The aim was to find the biaxial strain in the (11-20) plane for which the mean nearest-neighbour distance of LiAlO2 (R-3m) equals 1.959 Å within 0.001 Å. All runs used PET-MAD-S 1.6 in UPET 0.3.1. Calculations are available only at the following settings: -0.5, 0, +0.5 and +1 %.

We began at 0 %, which yields 1.954 Å.

It is known that stretching a crystal usually moves its atoms apart. As the value so far was too low, the search moved to +1 %, where the result was 1.959 Å. The result is within the tolerance, so no further runs were required.